At which biaxial strain in the (100) plane does NiPtIr2Si4 (Pm) have a density of 11.238 g/cm³? Tolerance 0.020 g/cm³. Runs use PET-OMAD-S in UPET 0.3.1. Settings are limited to -2.4, -1.6, -0.8 and 0 %. Other values cannot be run.

Run 1, at -2.4 %, gives 11.556 g/cm³. Value too high at this point. Stretching a crystal usually lowers its density, so we try -0.8 % next. The run gives 11.344 g/cm³. From a straight line through the last two results: about 0.00 %. Nearest setting, 0 %, gives 11.238 g/cm³. Close enough to 11.238 g/cm³. Search done after three runs.